This section determines which pressure brings the density of HfTaNb2N4 (P2/m) to 12.038 g/cm³ within 0.020 g/cm³, using LDA in Quantum ESPRESSO. Calculations are available only at 0, 2.5, 5 and 10 GPa.

The initial run is made at 0 GPa and gives 11.870 g/cm³. So far the value is too low. It is known that pressure raises the density. The next run accordingly used 5 GPa and obtained 12.040 g/cm³. This satisfies the tolerance around the target 12.038 g/cm³, and the search concludes after two runs.